For Hf2TiSiO8 (Cmm2), we want to find the biaxial strain in the (001) plane at which the band gap comes to 2.12 eV, within 0.01 eV. We answer this with calculations using WC in ABINIT. Before these calculations, the crystal structures had been relaxed with PBEsol. We cannot choose any setting we like here. The only ones we can run are -3, -2, -1 and 0 %.

The search starts at −3 %, where the result is 2.23 eV. With −1 %, the next run gives 2.15 eV. We chose this setting because the first run, made at one end of the range, gave a value that was too high, which leaves only the settings on one side.

If we draw a straight line through the last two results, it meets the target at roughly −0.3 %. We take the closest available setting, 0 %, and get 2.12 eV. This is within the tolerance, so we stop. In total the search needed three runs.